### Which of the crystals of space group P4/mmm reaches the wanted minimum direct gap?

Our aim is a crystal with a minimum direct gap of 1.865 eV, within 0.200 eV, among 11 crystals of space group P4/mmm. We calculate candidates one after the other with HSE06@PBE in GPAW 26.7.0. A relaxation with PBE provides the crystal structures for these calculations. For every candidate, the mean atomic mass is known in advance. The table lists it.

```
candidate   mean atomic mass (u)
CaCdF4                     38.08
Hf2SeSCl4                  76.23
CaPbS2                     77.85
CdPbF4                     65.93
Rb2SnPbI6                 125.82
CsRbSn2I6                 121.72
CsNaTa2O6                  61.38
Li4PbSe2I2                 71.86
Hf3SnO8                    65.18
LiYHf2O6                   54.88
TaO2F                      57.99
```

Among crystals of space group P4/mmm, a higher mean atomic mass mostly goes with a smaller minimum direct gap, according to earlier results. The search uses this to pick candidates.

First we calculate TaO2F and obtain 4.340 eV. The last value lies above the target, so the next candidate needs a higher mean atomic mass. We choose Hf2SeSCl4 (76.23 u), which gives 2.003 eV. The result identifies this crystal as the one sought, which completes the search.